**Finding the biaxial strain in the (001) plane that gives Sr2HfSnO6 (I4/m) a chosen density**

At what biaxial strain in the (001) plane does the density of Sr2HfSnO6 (I4/m) reach 6.958 g/cm³, to within 0.010 g/cm³? We answer this with calculations using MACE-MPA-0 in MACE. The runs are restricted to -3, -2, -1 and 0 %, and no other settings can be used.

Starting at 0 %, we obtain 6.856 g/cm³. At this stage the value is too low. We know that stretching a crystal usually lowers its density, so we move to -2 % and obtain 7.049 g/cm³. A linear estimate from the last two runs puts the target at about -1.1 %. The nearest setting we can use is -1 %, giving 6.952 g/cm³. The target of 6.958 g/cm³ is met within the tolerance, and the search ends here.